Target: a density of 17.754 g/cm³ for IrRu (P-3m1), within 0.040 g/cm³. The setting to vary is the biaxial strain in the (0001) plane. All runs use PBEsol in VASP. Only -3, -2, -1 and 0 % can be used. Other settings are not available for runs.

At -1 %, the first calculation gives 17.993 g/cm³.

The value so far is too high. It is known that stretching a crystal usually lowers its density. The next setting is therefore 0 %. It gives 17.753 g/cm³.

This is within the tolerance. The search ends.